This section searches for the share of Sb replaced by As that gives AlGaIn2Sb4 (Pmm2) a maximum zone-centre vibration frequency of 310.16 cm⁻¹, within 2.00 cm⁻¹, using PET-OMat-S in UPET. In this workflow the setting can take the values 0, 25, 50, 75 and 100 % and nothing in between.

We start at 50 % and obtain 305.42 cm⁻¹. The result lies below the target. A second run at 25 % is needed to find the direction, and it gives 292.81 cm⁻¹. The result moved away from the target. A run on the other side, at 100 %, gives 326.60 cm⁻¹. The linear estimate from the last two runs is about 64 %, so the next run is at 75 %, the nearest available setting. It gives 315.93 cm⁻¹. No available setting meets the tolerance. The neighbouring settings 50 % and 75 % bracket the target of 310.16 cm⁻¹, yet both miss it. Of these, 50 % comes closest with 305.42 cm⁻¹. Interpolating linearly between their results puts the target at about 61 %.